Among 14 crystals of space group P3m1, we look for an effective hole mass of 0.38 mₑ within 0.01 mₑ, computing each candidate with r2SCAN in VASP.

The following table gives the minimum direct gap of the candidates, as obtained in earlier calculations.

```
candidate	minimum direct gap (eV)
BeCd2SeS2	1.4
YAlN2	2.9
Zn3Cd3Te5S	0.9
MgPb2Se2S	1.1
GaIn2SbP2	0.4
B3Sb2As	1.2
Zn8TeSe3S4	0.8
Ca2Mg4Bi3P	1.0
Cd5HgSe2S4	0.8
Al3As2P	2.7
Zn2HgS3	0.7
MgBeHg2Te4	0.6
Mg3Zn3Te5Se	1.4
Mg4ZnHgAs4	0.5
```

Earlier results for crystals of space group P3m1 show that those with a larger minimum direct gap mostly have a larger effective hole mass. This guides the choice of the next candidate.

The first candidate is B3Sb2As, and its effective hole mass comes out as 0.20 mₑ.

This is too low, so we take a crystal with a larger minimum direct gap next: Mg3Zn3Te5Se, whose minimum direct gap is 1.4 eV. It gives 0.38 mₑ.

With its value inside the tolerance around the target of 0.38 mₑ, this crystal completes the search after two runs.